Minimum direct gap of ZrTi2Pb3O9 (Cmm2) as a function of pressure

We want the pressure that brings the minimum direct gap of ZrTi2Pb3O9 (Cmm2) to 4.279 eV. A deviation of up to 0.007 eV is accepted. The runs use HSE06, in the unnamed plane-wave code. The geometries come from an earlier relaxation with PBE. Calculations can be run at 0, 2.5, 5 and 7.5 GPa, and at no other setting.

We start at 7.5 GPa. The result is 4.020 eV. Starting at an extreme setting gave a value that was too low. Only one direction is now open. The next run uses 5 GPa and returns 4.171 eV. A linear estimate from the last two points puts the target near 3.2 GPa. We run at 2.5 GPa, the closest setting on offer, and get 4.263 eV. Right direction, too small a step. The next run is at 0 GPa, further on, and gives 4.298 eV. The search ends without a match. Results for the neighbouring settings 0 GPa and 2.5 GPa bracket 4.279 eV, but neither is close enough. We keep 2.5 GPa, which gives 4.263 eV. A straight line between them meets the target near 1.4 GPa.